**Which biaxial strain in the (001) plane gives Ca (fcc) the wanted volume per atom**

The question here is which biaxial strain in the (001) plane brings the volume per atom of Ca (fcc) to 43.1 Å³, within 0.1 Å³. I ran r2SCAN in the unnamed plane-wave code to find it. The available runs cover -4.5, -3, -1.5 and 0 % and nothing in between.

The first run, at −3 %, gives 42.0 Å³. At this point the value was too low, and it is known that stretching a crystal usually gives it more volume. Following that, I tried 0 %, which gave 43.1 Å³. That is close enough, so no further runs were needed.